The question for MgTe (NiAs type) is at which thickness of a film with (10-10) faces its mean nearest-neighbour distance reaches 2.9126 Å, within 0.0005 Å. We answer it with PBE+D4 calculations in VASP. The calculations can be done at 7.2, 10.9, 14.5 and 18.1 Å and at no other settings.

A first run at 10.9 Å yields 2.9103 Å. Too low, and with one run we do not know in which direction to change the setting. The second run, at 7.2 Å, gives 2.9068 Å.

The direction was wrong. On the other side, at 14.5 Å, the result is 2.9123 Å. This lies close enough to the target value of 2.9126 Å, so no further runs are needed.